## Picking a crystal by density of states near the Fermi level among crystals of space group P6_3/mmc that contain germanium

Among 13 crystals of space group P6_3/mmc that contain germanium, I looked for one with a density of states near the Fermi level of 0.36 states/eV per atom, give or take 0.03 states/eV per atom. Each candidate was calculated separately with LDA in GPAW 26.7.0. Before these calculations, the structures had been relaxed with PBEsol, which is another method. The table lists the mean atomic mass of each candidate, which was known beforehand:

| candidate | mean atomic mass (u) |
|---|---|
| CrGe | 62 |
| NiIrGe | 108 |
| NiPtGe | 109 |
| Ge | 73 |
| CrCoGe | 61 |
| MnCrGe | 60 |
| CrNiGe | 61 |
| MnCoGe | 62 |
| Pt2Ge | 154 |
| CoNiGe | 63 |
| LaCrGe3 | 82 |
| Mn3Ge | 59 |
| Fe2Ge | 61 |

Looking at earlier results for crystals of space group P6_3/mmc that contain germanium, those with a higher mean atomic mass tend to have a lower density of states near the Fermi level. I used that to pick candidates.

I started with Ge, which gives 0.44 states/eV per atom. That's above the target. Next is LaCrGe3, whose mean atomic mass is higher at 82 u, and it gives 0.37 states/eV per atom. This crystal fits 0.36 states/eV per atom, which means the search is over after two runs.